Search over biaxial strain in its plane for the target electron affinity of Sb2S3 (single layer)

The aim here is to find the biaxial strain in its plane at which Sb2S3 (single layer) has an electron affinity of 4.55 eV, to within 0.01 eV. The runs were done with PBE in GPAW. Bear in mind that we can only look at 0, +0.8, +1.6 and +2.4 %, since those are the settings for which runs can be done here.

Starting from 0 %, the first result is 4.39 eV. The first run sat at one end of the available settings and its value came out too low. That leaves only the settings on one side, so the next run uses +0.8 %, which gives 4.47 eV. A straight-line estimate through the last two runs lands at about +1.60 %. Since +1.6 % is the nearest available setting, that was run next, giving 4.55 eV. That is close enough to the target of 4.55 eV, and the search ends.